Calculations with PBE in VASP 6.6.1 are used to determine the biaxial strain in the (100) plane at which WMo7 (P2/m) reaches a volume per atom of 16.131 Å³, allowing a deviation of 0.020 Å³. Calculations are available only at -0.8, 0, +0.8 and +1.6 %, so the answer can be given only in terms of these settings.

Starting at 0 %, the first run returns 15.857 Å³. The value obtained so far is too low, and since stretching a crystal usually gives it more volume, the next run was placed at +0.8 %, which gave 15.994 Å³.

The last two runs, joined by a straight line, suggest that the target lies at about +1.60 %. The next run therefore uses +1.6 %, the nearest setting available, and gives 16.137 Å³. This lies within the tolerance of the target, and the search therefore ends here.